The aim is a volume per atom of 29.9 Å³ for InSe (R3m), within 0.2 Å³, and the pressure needed for it is determined by calculation (rev-vdW-DF2, Quantum ESPRESSO 7.5). Runs are possible at 0, 2, 4 and 6 GPa and at no other settings.

A first run was made at 4 GPa, giving 26.8 Å³. It is known that pressure lowers the volume per atom. As the current value is too low, 2 GPa is chosen for the next run, and a value of 28.0 Å³ is obtained. The linear estimate based on the last two runs is about -1.2 GPa. Since 0 GPa is the nearest available setting, it was chosen, giving 29.9 Å³. The result lies within the tolerance of the target, and no further runs are made. In total, three runs were required.